We want to find the biaxial strain in the (001) plane at which TiN (rock salt) has a density of 5.263 g/cm³, give or take 0.010 g/cm³. To do so, we run calculations with MEAM in LAMMPS 22 Jul 2025. The calculations can only be carried out at a fixed set of settings, namely 0, +0.75, +1.5 and +2.25 %.

A first calculation at 0 % yields 5.346 g/cm³. It is known that stretching a crystal usually lowers its density. Because the result obtained so far is too high, the next run uses +1.5 %, and it yields 5.224 g/cm³. If the result changed in a straight line, the target would lie at about +1.02 %. The run at +0.75 %, the nearest available setting, gives 5.285 g/cm³. The search ends without a match. Between +0.75 % and +1.5 %, which sit next to each other among the available settings, the result passes through 5.263 g/cm³, but neither run lands close enough. Of the two, +0.75 % comes nearest, at 5.285 g/cm³. Interpolating in a straight line suggests the target would be reached at about +1.02 %.